### Strain along [001] under uniaxial stress at which Mg2SiO4 (spinel) attains the wanted isotopically pure lattice thermal conductivity at 300 K

Sought is the strain along [001] under uniaxial stress at which Mg2SiO4 (spinel) has an isotopically pure lattice thermal conductivity at 300 K of 26.4 W/(m K), within 0.2 W/(m K). Calculations with PET-OMAD-S in UPET 0.3.1 are used. Calculations can be carried out only at 0, +0.8, +1.6 and +2.4 %.

The calculation at 0 % yields 31.1 W/(m K).

With the end of the range already tried and found too high, the remaining settings all lay on one side. Of these, +0.8 % was chosen next. It gave 30.6 W/(m K).

The last step went the right way but not far enough, so +1.6 % is tried next. It gives 28.7 W/(m K).

From a straight line through the last two results, the target is expected at about +2.57 %. The run at +2.4 %, the nearest possible, gives 26.4 W/(m K).

This result lies within the tolerance of the target value, so no further runs were made.